## Finding the biaxial strain in its plane that gives GaTe (single layer) a chosen maximum zone-centre phonon frequency without LO shift

The goal is to find the biaxial strain in its plane that gives GaTe (single layer) a maximum zone-centre phonon frequency without LO shift of 283.5 cm⁻¹, within 1.0 cm⁻¹. Calculations with PBEsol in GPAW are used for this. The set of possible settings is 0, +1.5, +3 and +6 %, and no others can be run.

I started at 0 %. This gives 288.6 cm⁻¹. A value above the target at the end of the range leaves only one direction open. The run with +3 % comes next and gives 279.1 cm⁻¹.

The last two runs define a straight line. This line reaches the target at roughly +1.6 %. The run at the nearest setting, +1.5 %, gives 284.0 cm⁻¹. This value is close enough to 283.5 cm⁻¹. No further runs are needed.